# Tuning the density of Li2TaNbO6 (R3) by strain along [0001] under uniaxial stress

This section asks which strain along [0001] under uniaxial stress gives Li2TaNbO6 (R3) a density of 5.985 g/cm³, within 0.004 g/cm³, and answers it with optB88-vdW calculations in SIESTA 5.4.2. Calculations can be done at -3, -2, -1 and 0 % and at no other setting.

At 0 %, the first run gives 5.905 g/cm³. It is known that stretching a crystal usually lowers its density. With the current value too low, the search continues at -1 %, which yields 5.932 g/cm³. The last two runs, joined by a straight line, point to about -3.0 %. At -3 %, the nearest setting available, the result is 5.985 g/cm³. This agrees with 5.985 g/cm³ to within the tolerance, and the search is complete.